**The electron affinity of films with (11-20) faces that contain arsenic: a screening for a specified value**

The question is which of 12 films with (11-20) faces that contain arsenic has an electron affinity of 4.718 eV, within 0.030 eV. The electron affinity is calculated for one candidate at a time with HSE06 in VASP 6.6.1. The underlying structures are those obtained from an earlier relaxation with PBEsol. The table below lists the band gap of each candidate, as obtained in earlier calculations.

```
candidate	crystal structure	film	band gap (eV)
GaInSbAs(11-20)	R3m	10.8 Å	1.23
Al4AsP3(11-20)	R3m	9.8 Å	1.56
AlGa2As3(11-20)	P3m1	6.0 Å	0.82
Zn7Al7As2P5S7(11-20)	–	13 Å, As at the surface	2.54
Ga2InAs2P(11-20)	P3m1	4.0 Å	2.39
Mg5Si5As8P2(11-20)	–	10 Å, P at the surface	1.05
In2AsP(11-20)	R3m	10.6 Å	1.52
Cd2Si2AsP3(11-20)	–	8 Å, As at the surface	1.08
InAs(11-20)	wurtzite	12.9 Å	1.37
In20Sb2As3P15(11-20)	–	10 Å, Sb at the surface	1.53
AlInAs2(11-20)	R3m	6.2 Å	0.92
GaAlAs2(11-20)	R3m	10.1 Å	1.36
```

In earlier results for films with (11-20) faces that contain arsenic, the band gaps and electron affinities mostly move in opposite directions: a larger band gap goes with a smaller electron affinity. The search draws on this. The first calculation concerns Cd2Si2AsP3(11-20). Its electron affinity comes out at 4.324 eV. The result lies below the target. Moving to a smaller band gap, the next candidate is AlGa2As3(11-20) (0.82 eV), which gives 4.724 eV. This lies within the tolerance, and the crystal is accordingly the one being looked for.